Finding the pressure that gives RuMo4 (I4/mmm) a target mean nearest-neighbour distance

The aim of this search is to find the pressure at which the mean nearest-neighbour distance of RuMo4 (I4/mmm) reaches 2.695 Å, within 0.001 Å. Each run is a PBE calculation in VASP. The set of settings for which runs can be carried out is fixed to 0, 1.5, 3 and 4.5 GPa.

The first run, at 0 GPa, gives 2.709 Å. The current result is too high. Since pressure usually brings the atoms closer together, the next setting is chosen on the side that corrects this, which is 3 GPa. It gives 2.700 Å.

A linear estimate from the last two results places the target near 4.7 GPa. The next run is therefore at 4.5 GPa, the closest setting available, and it gives 2.695 Å. With this result inside the tolerance, the workflow stops, having used three runs in total.